# Determination of the pressure yielding a specified mean nearest-neighbour distance for Zn3Bi2 (Pn-3m)

The question is at which pressure the mean nearest-neighbour distance of Zn3Bi2 (Pn-3m) comes to 2.7279 Å, within 0.0050 Å. It was answered by calculations with PW91 using SIESTA. Runs are restricted to the settings 0, 1.5, 3 and 6 GPa.

At 0 GPa, the first calculation yielded 2.8338 Å.

The result up to this point was too high. This, together with the fact that pressure usually brings the atoms closer together, led to 3 GPa being calculated next, and 2.7756 Å was obtained.

By a linear estimate, the target is reached at about 5.5 GPa. The run at the nearest setting, 6 GPa, yielded 2.7313 Å.

This result is within the tolerance, so the search was concluded.